Screening crystals of four elements for a given Young's modulus

Among 8 crystals of four elements, one with a Young's modulus of 259.47 GPa, within 8.00 GPa, is sought. Calculations use PET-OMat-S in UPET, for one candidate at a time.

The table below gives the volume per atom of every candidate. These values come from earlier calculations.

| candidate | structure | volume per atom (Å³) |
|---|---|---|
| Al4Ga4As3P5 | Cm | 21.865 |
| ZrMn6Al3As3 | P-6m2 | 14.227 |
| Mn4Co2SiGe | P-4m2 | 11.480 |
| Zr2NbVO8 | Cmm2 | 12.385 |
| Cu3AgP4Se4 | Pm | 20.651 |
| BaFeCuAs2 | I-4m2 | 21.139 |
| Zr2TaMoC4 | C2/m | 11.797 |
| Y2AlSi2Sn | C2/m | 21.263 |

The choice follows a trend seen in earlier results for crystals of four elements. Those with a larger volume per atom mostly have a lower Young's modulus. The search begins with Al4Ga4As3P5, which gives a Young's modulus of 110.37 GPa. The result is too low. We turn to a smaller volume per atom and choose ZrMn6Al3As3 (14.227 Å³). It yields 230.58 GPa. The last two results define a straight line. It meets the target at a volume per atom of about 12.391 Å³. Zr2NbVO8, at 12.385 Å³, is nearest among those left. It yields 201.95 GPa. This result goes the wrong way. By the rule of thumb, Zr2NbVO8 should have come closer. Clearly the volume per atom is not the only factor. The search continues. Since the result is too low, Mn4Co2SiGe comes next. Its volume per atom of 11.480 Å³ is smaller. The calculation gives 259.90 GPa. The crystal matches the target within the tolerance. The search ends.